# Which of the crystals that contain tellurium has the shear modulus we are after?

Using SevenNet-l3i5 in SevenNet 0.13.0, we look for a crystal with a shear modulus of 19.01 GPa, within 0.60 GPa, among 11 crystals that contain tellurium. The candidates are calculated one by one. The following table shows the volume per atom for all candidates, known from earlier calculations.

| candidate | volume per atom (Å³) |
|---|---|
| RuTeS (Cm) | 20.7 |
| AlGa3Ag4Te8 (C2) | 31.7 |
| Gd2TeSe (R-3m) | 27.6 |
| Zn3Te2Se (P6_3mc) | 27.7 |
| ZnCu2GeTe3Se (P1) | 26.5 |
| ZnCuTe2 (Pmc2_1) | 27.4 |
| Zn7Te2Se2S3 (Imm2) | 23.7 |
| SiTeS (I2_12_12_1) | 29.4 |
| AgSbTeSe (P3m1) | 27.0 |
| MoTe2O9 (Cmmm) | 15.1 |
| Ba2CoNiTe4 (P4mm) | 29.5 |

To choose the next candidate, we use a trend seen in earlier results for crystals that contain tellurium: those with a larger volume per atom mostly have a lower shear modulus.

First we calculate Ba2CoNiTe4 and obtain 12.77 GPa. The result is below the target. We therefore pick a crystal with a smaller volume per atom, Zn3Te2Se (27.7 Å³), and get 19.59 GPa. The result is within the tolerance, and this crystal is the one the search was after.